## A search over crystals of space group R32 for a given product of resistivity and mean free path

Among 12 crystals of space group R32, one is sought with a product of resistivity and mean free path of 8.92 ×10⁻¹⁶ Ω m², within 0.50 ×10⁻¹⁶ Ω m². Since each product of resistivity and mean free path must be calculated with r2SCAN in the unnamed code, the candidates are taken one by one. For each candidate, the volume per atom has already been calculated. These values are collected in the following table.

```
candidate  volume per atom (Å³)
Au5Pd                    17.091
InCu5                    13.037
Al5Mo                    15.139
TaAl5                    15.949
PtRu5                    13.762
IrRu5                    13.608
VMo2N3                    9.565
Au5Sn                    18.386
InAg5                    17.944
Al5W                     15.116
AgAu5                    17.515
InAu5                    18.089
```

The choice is guided by earlier results for crystals of space group R32, which show that those with a larger volume per atom mostly have a larger product of resistivity and mean free path.

We begin with InAu5, which gives 10.69 ×10⁻¹⁶ Ω m². The value is above the target, which points to a smaller volume per atom. Accordingly, Au5Pd (volume per atom 17.091 Å³) is calculated and gives 9.64 ×10⁻¹⁶ Ω m². A linear estimate from the last two results suggests a volume per atom of about 16.407 Å³. The closest remaining candidate is TaAl5, at 15.949 Å³, which yields 23.13 ×10⁻¹⁶ Ω m². This departs from the rule of thumb: TaAl5 lies further from the target. The volume per atom is thus not the only factor, and the search proceeds. Since the value lies above the target, VMo2N3 follows, with its smaller volume per atom of 9.565 Å³. It yields 6.92 ×10⁻¹⁶ Ω m². The value is below the target, which points to a larger volume per atom. Accordingly, InCu5 (volume per atom 13.037 Å³) is calculated and gives 8.67 ×10⁻¹⁶ Ω m². This agrees with the target of 8.92 ×10⁻¹⁶ Ω m² within the tolerance, which identifies the crystal sought after five runs.